**Screening crystals of three elements for a target minimum direct gap**

This section reports on a search among 14 crystals of three elements for one with a minimum direct gap of 3.85 eV, with a tolerance of 0.20 eV. Each candidate is calculated in turn with HSE06@PBE in GPAW. All calculations start from structures that had previously been relaxed with LDA.

The table below gives the known mean atomic mass for every candidate.

\begin{tabular}{lrr}
\hline
candidate & structure & mean atomic mass (u) \\
\hline
CsPbBr3 & cubic perovskite & 115.96 \\
CaLiBi & half-Heusler & 85.33 \\
Ge2SeS & R3m & 64.07 \\
Mg3Zn5O8 & Amm2 & 32.99 \\
Mg2Zn3O5 & Cm & 32.47 \\
HfSiO4 & Cmmm & 45.10 \\
W3MoO12 & P4/mmm & 52.47 \\
MgBe2P2 & P-3m1 & 20.86 \\
Si2SnO6 & C2 & 30.10 \\
H4NF & P6\_3mc & 6.17 \\
Mg2ZnO3 & P-3m1 & 27.00 \\
LiNbO3 & R3c & 29.57 \\
Al2InSb3 & I-4m2 & 89.01 \\
NaBiF4 & R-3m & 51.33 \\
\hline
\end{tabular}

The choice among the candidates draws on earlier results for crystals of three elements, in which those with a higher mean atomic mass mostly have a smaller minimum direct gap. The search started from LiNbO3, for which the calculated minimum direct gap is 5.51 eV. Since the value exceeds the target, the next candidate was chosen with a higher mean atomic mass. This is W3MoO12, at 52.47 u, and the result was 1.87 eV. A straight line through the last two results places the target at a mean atomic mass of about 40.01 u. Of the remaining candidates, HfSiO4 comes nearest, at 45.10 u, and it gave 3.82 eV. This identifies the crystal sought, and no further candidates need to be examined.